To find the thickness of a film with (100) faces that brings the work function of Hf2Mo2CN (Cmmm) to 3.710 eV (within 0.004 eV), a series of PBE calculations was run in CP2K 2026.2. All geometries come from an earlier relaxation with PBEsol. Only the following settings can be checked: 3.5, 7, 10.4 and 13.9 Å.

First, at 13.9 Å: 3.699 eV.

Run one was made at the end of the range and returned too low a value. That leaves settings on one side only. 7 Å comes next and gives 3.738 eV.

Next, 10.4 Å, between 7 Å and 13.9 Å, where the target must lie. It returns 3.708 eV.

That is within tolerance of the target, so the search stops here.